Screening films that contain lead by ionisation energy

The task is to find which of 11 films that contain lead has an ionisation energy of 7.299 eV, to within 0.090 eV. Calculations with PBE in VASP 6.6.1 give the ionisation energy of one candidate at a time.

Previous calculations fix the band gap of every candidate. The table below gathers these results.

| candidate | crystal structure | film | band gap (eV) |
|---|---|---|---|
| MgPbSeS(11-20) | R3m | 6.1 Å | 0.82 |
| Cs2PbCl6(110) | Fm-3m | 11.5 Å | 1.40 |
| Si3Pb2C5(100) | C2 | 15.0 Å | 0.93 |
| PbSbClO2(100) | Cmcm | 5.7 Å | 1.96 |
| SnPb2Te2Se(10-10) | P-3m1 | 15.7 Å | 0.49 |
| SnPbSe2(11-20) | R-3m | 4.3 Å | 1.28 |
| Na2MgPb(10-10) | P6_3/mmc | 4.5 Å | 0.16 |
| BaAu2PbO4(010) | C2/m | 7.6 Å | 0.20 |
| Sn2PbS3(10-10) | P-3m1 | 14.5 Å | 0.75 |
| GePbSe2(110) | P4/mmm | 9.0 Å | 0.54 |
| CdPbTe2(10-10) | R-3m | 5.2 Å | 0.64 |

Among films that contain lead, a larger band gap mostly goes with a higher ionisation energy, as earlier results show. The search uses this to pick candidates.

A calculation for MgPbSeS(11-20), the first candidate, yields 4.569 eV.

That is too low, so the next candidate has a larger band gap: Cs2PbCl6(110), at 1.40 eV. It gives 7.253 eV.

With this result, the search has found the crystal it looks for.